Among 14 crystals that contain copper, a crystal with a maximum zone-centre phonon frequency without LO shift of 621 cm⁻¹, within 20 cm⁻¹, is sought. Candidates are calculated one after another with MACE-MPA-0, using MACE. The candidates are listed below together with their mean atomic mass, which is known in advance.

| candidate | mean atomic mass (u) |
|---|---|
| MgCdCu2O4 (Pm) | 40.98 |
| GaNi4CuSe8 (F-43m) | 71.41 |
| LiZrNbCu (Pmm2) | 63.65 |
| LaYCu2Te2O2 (P4mm) | 80.26 |
| CuAg (P2_1/m) | 85.71 |
| Cd4Cu4AsP3 (P-43m) | 72.64 |
| Na3Cu5O4 (Cm) | 37.56 |
| VCu3 (P6_3/mmc) | 60.40 |
| Sc2CuO4 (I4/mmm) | 31.06 |
| CdCuSn2O6 (R3) | 50.94 |
| CuRh2Sn (Heusler) | 97.02 |
| NiCuRu2 (P3m1) | 81.09 |
| In3Cu4Sn (Pmm2) | 89.67 |
| TaAlCu (Cmmm) | 90.49 |

In earlier results for crystals that contain copper, the mean atomic masses and maximum zone-centre phonon frequencies without LO shift mostly move in opposite directions: a higher mean atomic mass goes with a lower maximum zone-centre phonon frequency without LO shift. The search draws on this.

The search starts with In3Cu4Sn, for which the calculation gives 175 cm⁻¹. As the value is too low, a candidate with a lower mean atomic mass is selected, namely Sc2CuO4, with 31.06 u. Its result is 665 cm⁻¹. A straight line through the last two results puts the target at a mean atomic mass of about 36.32 u. Of the remaining candidates, Na3Cu5O4 comes closest (37.56 u), and it gives 629 cm⁻¹. This lies within the tolerance, and the crystal is accordingly the one being looked for.